This section determines, by PBEsol calculations in GPAW, the strain along [0001] under uniaxial stress that brings the volume per atom of TiMnO3 (R-3) to 10.55 Å³ with a tolerance of 0.01 Å³. The available runs are restricted to -1, 0, +1 and +2 %.

The search begins at −1 %, where the value is 10.52 Å³. The value so far is too low. Since stretching a crystal usually gives it more volume, the next setting lies on the side this indicates, and +1 % gives 10.62 Å³.

A straight line through the last two runs reaches the target at about −0.4 %. The nearest available setting is 0 %, which gives 10.57 Å³. Linear interpolation between the results for −1 % and 0 % reaches the target of 10.55 Å³ at about −0.4 %, which is not an available setting. Neither neighbour lies within tolerance, and the nearer result is that of 0 %, at 10.57 Å³.

The table below gives each of the runs described above, in the order in which they were completed.

| strain (%) | volume per atom (Å³) |
|---|---|
| −1 | 10.52 |
| 1 | 10.62 |
| 0 | 10.57 |